Here is the search for an electron affinity of 4.31 eV, within 0.10 eV, among 15 films that contain oxygen. The electron affinity was calculated for one candidate at a time, with LDA in SIESTA. The crystal structures themselves come from an earlier relaxation with PBEsol. From earlier calculations, the band gap of each candidate is as follows:

```
candidate	crystal structure	film	band gap (eV)
HfSnO4(010)	Cmmm	6.8 Å	2.49
TiZnO3(0001)	R-3	4.6 Å	2.83
YScO3(100)	C2/m	17.5 Å	3.66
LiMnPO4(100)	I-4	9.7 Å	1.32
AlGaO3(11-20)	R3c	9.8 Å	2.21
MgV2O6(110)	C2/m	6.5 Å	2.49
ZrTiO4(001)	C2/m	7.2 Å	2.82
ScGaO3(11-20)	R3c	7.7 Å	2.81
ZrO2(100)	P4_2/nmc	7.2 Å	3.35
AlPO4(001)	P2_1	4.5 Å	5.75
ZrZnO3(11-20)	R3c	5.3 Å	3.04
ScZnGaO4(11-20)	R3m	6.5 Å	2.78
HfO2(010)	P2_1/c	10.3 Å	2.20
Li3SbO4(100)	I4/mmm	6.2 Å	1.38
MgZn3O4(010)	Cm	6.5 Å	1.98
```

For films that contain oxygen, previous results suggest that where the band gap is larger, the electron affinity is mostly smaller. I let that guide the search.

The search began with HfO2(010), giving 1.59 eV.

Too low, so I moved to a crystal with a smaller band gap, namely LiMnPO4(100) (1.32 eV), which gave 4.40 eV.

So this is the crystal in question, and the search ended after two runs.